The task is to find, among 15 crystals of space group C222_1, a crystal whose band gap lies within 0.300 eV of 6.704 eV. Candidates are calculated one after the other with PBE in Quantum ESPRESSO.

Each candidate's mean atomic mass is known beforehand and is shown in the following table.

```
candidate  mean atomic mass (u)
Li2AlGaO4                    22
Li2GaInO4                    33
SnO2                         50
AlGaBN3                      25
CO2                          15
AlGaBAs3                     55
GaIn2P3                      65
Si2Ge3Pb                     80
SiCO4                        17
GaPO4                        27
GaIn2Sb3                    111
In3SbP2                      88
AlGaBP3                      33
Ti3MoN2                      45
Li2CdGeO4                    33
```

Since earlier results for crystals of space group C222_1 show that those with a higher mean atomic mass mostly have a smaller band gap, the mean atomic mass of each candidate offered a guide to where its band gap would lie. The search starts with Si2Ge3Pb, which gives a band gap of 0.000 eV. This is too low, so a crystal with a lower mean atomic mass is next: CO2, whose mean atomic mass is 15 u. It gives 6.905 eV. The crystal therefore meets the condition, and no further candidates need to be checked.